The question is which of 10 crystals that contain niobium has an effective electron mass of 0.529 mₑ, within 0.060 mₑ. The effective electron mass is calculated for one candidate at a time with optB88-vdW in VASP. Structures used here come from an earlier relaxation with PBEsol.

From earlier calculations, the band gaps of the candidates are as follows.

\begin{tabular}{lrr}
\hline
candidate & structure & band gap (eV) \\
\hline
Na2TaNbO6 & P4/m & 2.0 \\
NbCu3S4 & P-43m & 1.7 \\
Ca2LaNbO6 & Fm-3m & 3.0 \\
NbBiO4 & Cmmm & 1.4 \\
TaNbAs2O8 & Pm & 2.0 \\
LaNbPb2O6 & Fm-3m & 1.6 \\
LaNbSn2O6 & Fm-3m & 1.3 \\
TaNbP2O8 & Pm & 1.7 \\
Li4TaNb2BiO12 & R3 & 2.0 \\
NaNbS2 & P6\_3/mmc & 0.6 \\
\hline
\end{tabular}

The choice draws on earlier results for crystals that contain niobium: those with a larger band gap mostly show a larger effective electron mass.

1. The first candidate is NbCu3S4, with an effective electron mass of 1.222 mₑ.
2. Too high. Next comes LaNbSn2O6, whose band gap is smaller, at 1.3 eV, and its result is 0.273 mₑ.
3. Linear estimation from the last two results suggests a band gap of about 1.4 eV. With 1.4 eV, NbBiO4 is the nearest candidate left. It yields 0.566 mₑ.

This crystal is the one the search was looking for, found after three runs.